The volume per atom of HfN (rock salt) should come to 11.412 Å³, within 0.010 Å³. I searched for the pressure that does this, using PBE in VASP. The calculations can only be done at 0, 1.5, 3 and 6 GPa, so those are the values to pick from.

I started at 0 GPa. That gave 11.651 Å³. The value is too high. From physics, pressure lowers the volume per atom. So the next run uses 3 GPa. The result is 11.525 Å³. A straight line through the two latest results hits the target near 5.7 GPa. The nearest setting is 6 GPa, and there the result was 11.407 Å³. This lies within the tolerance of the target. The search took three runs.